# Selection of crystals with the cubic perovskite structure by elastic constant C11

For 11 crystals with the cubic perovskite structure, the elastic constant C11 is not yet known. The crystal that reaches 52.5 GPa, within 10.0 GPa, is located by calculating the candidates successively with PET-MAD-S 1.6+D3(BJ) in UPET. For each of the candidates, the volume per atom is already known from previous calculations and is shown below.

\begin{tabular}{lr}
\hline
candidate & volume per atom (Å³) \\
\hline
CsSnI3 & 46.996 \\
CsSnBr3 & 38.783 \\
SrTiO3 & 11.799 \\
CsSnCl3 & 33.939 \\
CaTiO3 & 11.309 \\
SrHfO3 & 13.834 \\
SrZrO3 & 14.109 \\
PbTiO3 & 12.056 \\
NaCdF3 & 16.230 \\
BaTiO3 & 12.615 \\
RbCaF3 & 17.394 \\
\hline
\end{tabular}

Within crystals with the cubic perovskite structure, earlier calculations show that a lower elastic constant C11 mostly accompanies a larger volume per atom. Candidates are chosen with this in mind. The first calculation concerns NaCdF3, and the result is 143.6 GPa. Since the value is too high, RbCaF3 is calculated next, its volume per atom (17.394 Å³) being larger. The result is 122.8 GPa. Being too high, this result points to a crystal with a larger volume per atom. The choice falls on CsSnCl3 (33.939 Å³), which yields 55.4 GPa. This crystal therefore meets the requirement, and the search ends.